# Finding a target mean nearest-neighbour distance among crystals that contain carbon

Among 12 crystals that contain carbon, one is sought whose mean nearest-neighbour distance lies within 0.0100 Å of 1.8825 Å. Candidates are calculated one after the other, using PBEsol in GPAW 26.7.0. Each candidate is listed below with its mean atomic mass, which is already known.

| candidate | mean atomic mass (u) |
|---|---|
| Si12SnC3 (P3m1) | 30.7 |
| SiGeCO6 (P2) | 23.2 |
| Ge5C7 (Pmm2) | 37.3 |
| LaNi2B2C (I4/mmm) | 48.3 |
| Ta3W3C5 (Cm) | 104.9 |
| SiGeC (C2/m) | 37.6 |
| Al4C2SO (Pm) | 22.5 |
| TiVC2 (R-3m) | 30.7 |
| Zr2HfCN2 (P3m1) | 66.8 |
| CdSiTeC (P3m1) | 70.0 |
| ZrW4C5 (P-6m2) | 88.7 |
| SnGeSiC (Pmn2_1) | 57.9 |

Within crystals that contain carbon, the mean nearest-neighbour distance is mostly larger where the mean atomic mass is higher. Earlier results show this trend. It guides which candidate comes next.

The search starts with CdSiTeC. The result is 2.1109 Å. This is too high. A crystal with a lower mean atomic mass is next: SiGeC, with 37.6 u. It gives 1.8375 Å. By a straight line through the last two results, the target lies at a mean atomic mass of about 42.9 u. Among those not yet calculated, LaNi2B2C is closest, with 48.3 u. Its result is 1.8870 Å. This crystal is the match. The search took three runs.